**Au3Pd (C2/m): biaxial strain in the (100) plane required for a given density**

Objective: a density of 16.580 g/cm³ ± 0.020 g/cm³ for Au3Pd (C2/m), reached by adjusting the biaxial strain in the (100) plane. Method: PBE, run in VASP 6.6.1. The search is confined to 0, +0.8, +1.6 and +2.4 %, since runs are possible at these settings only.

A first run at 0 % gives a value of 16.795 g/cm³.

The result so far is too high, and stretching a crystal usually lowers its density. On that basis the search continues with +1.6 %, which returns 16.571 g/cm³.

This is within tolerance of the target, and the search ends.

Exactly 16.580 g/cm³ would correspond to about +1.536 %, by interpolation between runs.